For GaAlN2 (Pmc2_1), we searched for the strain along [010] under uniaxial stress at which the volume per atom equals 11.134 Å³ to within 0.006 Å³, using CHGNet 0.3.0 as implemented in the chgnet package. The setting can take only the values -3, -2, -1 and 0 %, and no other values were available for the calculations.

The first run, at 0 %, gives 11.147 Å³.
At this point the value is too high. It is known that stretching a crystal usually gives it more volume. Following this, we chose -2 %, which gives 11.085 Å³.
With the target between the values at -2 % and 0 %, the next setting is -1 %, between the two, giving 11.118 Å³.
Settings -1 % and 0 % are adjacent, and their results enclose the target of 11.134 Å³. Neither is close enough, however. The best available choice is 0 %, which gives 11.147 Å³. Drawing a straight line between the two results, one would expect the target near -0.4 %.